Let's find the pressure at which the Fermi velocity of Ti2AlCu (Cmmm) hits 2.997 ×10⁵ m/s, within 0.004 ×10⁵ m/s. We use CP2K with optB88-vdW for each run. The list of possible settings is short: 0, 2, 4 and 6 GPa. Nothing outside that list can be run.

A first run at 0 GPa gives 2.966 ×10⁵ m/s. Starting at the edge of the available settings gave a value below what we want. Nothing lies past that edge, so the search can only continue inward, with 4 GPa. That run gives 3.026 ×10⁵ m/s. A straight line through the two most recent points crosses the target at about 2.1 GPa. Running at the nearest setting, 2 GPa, gives 2.995 ×10⁵ m/s. That is within the tolerance, and the search stops after three runs.